I want to find the pressure at which the lattice parameter a of ZnTe (P6_3mc) reaches 4.189 Å, within 0.007 Å, using PET-MAD-S 1.6+D3(BJ) calculations in UPET. Runs are possible at 0, 2, 4 and 6 GPa and at no other setting.

Starting at 0 GPa, I get 4.289 Å. Result is too high. From physics, pressure usually shortens the lattice parameters. Next I ran 4 GPa, and it gave 4.190 Å. Good enough: the result is within tolerance, and I made two runs in total.